This section determines the biaxial strain in the (001) plane that brings the volume per atom of Y3Ge6N11 (P4bm) to 12.853 Å³ within 0.020 Å³. The calculations use PET-OMAD-S+D3(BJ) in UPET. The setting must come from the list 0, +0.5, +1 and +1.5 %, as these are the only values at which a run is possible.

At 0 %, the starting point, the calculation yields 12.726 Å³.

The value so far is too low. Since stretching a crystal usually gives it more volume, the next run moves to +0.5 %, which gives 12.852 Å³. The value falls within the tolerance, which concludes the search.